### A screen of crystals of the CdI2 type for a given Fermi velocity

We search among 12 crystals of the CdI2 type for one with a Fermi velocity of 1.533 ×10⁵ m/s. A difference of 0.100 ×10⁵ m/s is allowed. Each candidate is calculated in turn with LDA in FLEUR MaX-R8.1. The crystal structures were relaxed beforehand with r2SCAN+D3(BJ).

We start from the mean atomic mass, which is known for all candidates:

| candidate | mean atomic mass (u) |
|---|---|
| TiTe2 | 101.0 |
| TiS2 | 37.3 |
| VTe2 | 102.0 |
| HfTe2 | 144.6 |
| VSe2 | 69.6 |
| TaS2 | 81.7 |
| TaO2 | 71.0 |
| NiSe2 | 72.2 |
| CoO2 | 30.3 |
| ZrTe2 | 115.5 |
| SnTe2 | 124.6 |
| PtTe2 | 150.1 |

Earlier results for crystals of the CdI2 type show a pattern. Those with a higher mean atomic mass mostly have a higher Fermi velocity. We use this to choose the next candidate.

1. We begin with VTe2 and obtain 2.526 ×10⁵ m/s.
2. Too high. We need a lower mean atomic mass, so we take TaS2 (81.7 u). It gives 5.103 ×10⁵ m/s.
3. The rule of thumb did not work for TaS2. Its result lies further from the target. The mean atomic mass is only part of the story. We go on. Since the result is too high, the next candidate should have a lower mean atomic mass. We take TiS2 (37.3 u) and get 2.881 ×10⁵ m/s.
4. The value is above the target. Next comes CoO2, whose mean atomic mass is lower at 30.3 u. The result is 1.571 ×10⁵ m/s.

With this crystal the search is complete.